Using GPAW with PBEsol, we calculate the density of one candidate at a time until one of the 16 crystals that contain silicon comes within 0.3 g/cm³ of 1.7 g/cm³. We do know one thing in advance: the mean atomic mass of each candidate, listed below.

| candidate | mean atomic mass (u) |
|---|---|
| LaRhSi3 (I4mm) | 65.22 |
| ZrSi4Ge2C3 (P3m1) | 38.49 |
| TiVSi2 (Pmm2) | 38.74 |
| Si4Ge3SnC8 (R3m) | 34.06 |
| HfSi2N4 (I-42d) | 41.53 |
| Si3Ge3SnC (Pmm2) | 54.11 |
| SiSn (P-6m2) | 73.40 |
| V2SiC (R-3m) | 35.49 |
| TaSiP (P4/nmm) | 80.00 |
| Si5SnPbC5 (P3m1) | 43.87 |
| HfSi2GeO8 (P3) | 36.27 |
| YTaSi2O8 (I-4) | 37.83 |
| W6Si2Ge (P-62m) | 136.87 |
| V6NiSi (P-4m2) | 49.05 |
| TiSiO4 (F-43m) | 23.32 |
| CoIrSi2 (P2_1) | 76.83 |

The search is guided by a trend seen in earlier results for crystals that contain silicon, where a higher mean atomic mass mostly goes with a higher density.

For CoIrSi2, our first candidate, the calculation gives 10.6 g/cm³.

Since we are above the target, we move to a lower mean atomic mass. The candidate is TiSiO4 (23.32 u), and it gives 1.9 g/cm³.

This crystal meets the target of 1.7 g/cm³ within the tolerance, so it is the one we were looking for. The search took two runs.